The aim was a volume per atom of 8.379 Å³ for Li2O (antifluorite), with a tolerance of 0.060 Å³, reached by varying the pressure. All runs were done in GPAW 26.7.0 at the PBEsol level. Runs were available for 0, 4, 8, 12 and 16 GPa, and only for these.

The search began at 16 GPa, which gave 7.233 Å³. It is known that pressure lowers the volume per atom. With the value too low, 12 GPa was chosen next and gave 7.450 Å³. Moving in the same direction, the next run was at 8 GPa, which gave 7.701 Å³. Taking a straight line through the previous two runs, the target lay at about -2.8 GPa. 0 GPa was the nearest setting available and gave 8.364 Å³. This lay close enough to 8.379 Å³, and the search was ended after four runs.